Using PET-OMAD-S in UPET 0.3.1, we go through 9 crystals with the half-Heusler structure one by one, looking for an elastic constant C44 of 25.35 GPa within 1.00 GPa.

We already have the formation energy for all candidates from earlier calculations. Here they are:

\begin{tabular}{lr}
\hline
candidate & formation energy (eV/atom) \\
\hline
HfPtSi & -1.0457 \\
ZrPdSn & -0.8338 \\
MgAgSn & -0.1959 \\
AlCuAg & 0.1092 \\
LiInGe & -0.2610 \\
LiTlGe & -0.0997 \\
LiZnP & -0.5566 \\
LiCdAs & -0.4686 \\
YAuPb & -0.7293 \\
\hline
\end{tabular}

Earlier results for crystals with the half-Heusler structure show that those with a higher formation energy mostly have a lower elastic constant C44, which helps choose where to look next.

First up is LiZnP, with an elastic constant C44 of 59.57 GPa.

The value lies above the target, and AlCuAg, whose formation energy of 0.1092 eV/atom is higher, is tried next. The result is 8.05 GPa.

The linear estimate from the last two results is a formation energy of about -0.1144 eV/atom. We take LiTlGe, at -0.0997 eV/atom the nearest one left, and get 25.28 GPa.

So this is the one, and no further candidates need checking.